At which biaxial strain in the (10-10) plane does the mean nearest-neighbour distance of Ru (hcp) come to 2.66 Å, within 0.01 Å? I answered this with PBE calculations in VASP 6.6.1. The settings are limited to -2.4, -1.6, -0.8 and 0 %, so any run has to use one of them.

My first run was at -1.6 %. It gave 2.63 Å. At this point the result was too low. It is known that stretching a crystal usually moves its atoms apart, and that told me which side to search on. The next setting was -0.8 %, with a result of 2.64 Å. The last step went the right way but not far enough, so I went on to 0 %. It gave 2.66 Å. Since this lies within the tolerance, no further runs were needed. The search took three runs in total.